Setting the band gap of Sb4Se3S3 (single layer) through the biaxial strain in its plane

Target: a band gap of 1.01 eV for Sb4Se3S3 (single layer), within 0.01 eV. The setting varied is biaxial strain in its plane, and each run is carried out with PBE in GPAW. The workflow supports runs at the following settings only: -1, 0, +1 and +2 %.

A first calculation at +2 % returns 0.90 eV. With the first run at the limit of the range giving too low a value, the remaining settings all lie on one side of it. Of these, +1 % is taken next. The result is 0.96 eV.

Drawing a straight line through the two most recent points suggests about +0.2 %. The closest setting that can be used is 0 %, yielding 1.01 eV. At 0 % the result, 1.01 eV, lies within tolerance of the target of 1.01 eV, and the search ends after three runs.

A complete list of the runs, in chronological order, is given below.

```
strain (%)	band gap (eV)
2	0.90
1	0.96
0	1.01
```